Identification of a crystal with a given minimum direct gap from among crystals of two elements

Among 10 crystals of two elements, one is sought whose minimum direct gap equals 1.816 eV within 0.100 eV. The candidates are calculated one after the other with r2SCAN in GPAW. Before these calculations, the structures were relaxed with PBE. The mean atomic mass is known for every candidate and is given in the following table.

| candidate | mean atomic mass (u) |
|---|---|
| Si2Sn (I-4m2) | 58.29 |
| InN (rock salt) | 64.41 |
| Si2Ge (P3m1) | 42.93 |
| TiO2 (P4_2/nmc) | 26.62 |
| SiC (P6_3mc) | 20.05 |
| BN (wurtzite) | 12.41 |
| SrH2 (fluorite) | 29.88 |
| MgSe (wurtzite) | 51.64 |
| Si2Sn (P3m1) | 58.29 |
| GeO2 (rutile) | 34.88 |

The choice is guided by earlier results for crystals of two elements: where the mean atomic mass is higher, the minimum direct gap mostly takes a smaller value.

The search begins with TiO2. Its minimum direct gap is calculated to be 2.966 eV. As the value exceeds the target, the next candidate should have a higher mean atomic mass. This is GeO2, at 34.88 u, which gives 1.775 eV. This crystal is therefore the one sought, and the search ends.